The question for Cu2O (Pn-3m) is this: at which thickness of a film with (111) faces does its minimum direct gap come to 0.498 eV, within 0.020 eV? Calculations with PBEsol in VASP will tell us. Here the choice is limited: a run can be performed at 4.9, 7.3, 9.8 and 12.2 Å, and at no other setting.

Starting at 4.9 Å, we obtain 0.801 eV. The first run was made at one end of the range of settings, and its value came out too high. Only settings on one side of it are left to try, so we turn next to 9.8 Å, which gives 0.538 eV. We are moving in the right direction but have not gone far enough. Continuing to 12.2 Å, we obtain 0.488 eV. The result therefore lies close enough to the target of 0.498 eV, and we stop after three runs.